Calculations with PBEsol in VASP 6.6.1 were run for LaFeO3 (R-3c) to find the pressure giving a lattice parameter a of 5.37 Å, within 0.01 Å. Calculations were possible only at 0, 4, 8 and 12 GPa, so the search was restricted to these settings.

A first run was made at 0 GPa. It gave 5.44 Å. So far the value had been too high. It is established that pressure usually shortens the lattice parameters, so 4 GPa was chosen for the next run, and it gave 5.40 Å. From the last two runs, a linear estimate placed the target near 7.0 GPa. We used the closest available setting, 8 GPa, and obtained 5.36 Å. This met the requirement, and no further runs were made.